Finding the biaxial strain in the (010) plane that gives Nb3Zn4W3 (Amm2) the mean nearest-neighbour distance we want

Our task is to find the biaxial strain in the (010) plane at which Nb3Zn4W3 (Amm2) has a mean nearest-neighbour distance of 2.4891 Å, within 0.0020 Å. We shall do this by running PBE calculations in VASP. Only the following settings are available for the runs: -3.6, -2.4, -1.2 and 0 %.

A first run at 0 % returns 2.4994 Å. So far the value is too high. Since stretching a crystal usually moves its atoms apart, the next setting to try is -2.4 %, which gives 2.4782 Å. If we draw a straight line through the last two results, it meets the target at roughly -1.2 %. We therefore run at -1.2 %, the closest available setting, and get 2.4889 Å. That is close enough to the target of 2.4891 Å, and we can stop.

The runs discussed above are collected in the table below, in the order in which they were carried out.

| strain (%) | mean nearest-neighbour distance (Å) |
|---|---|
| 0 | 2.4994 |
| -2.4 | 2.4782 |
| -1.2 | 2.4889 |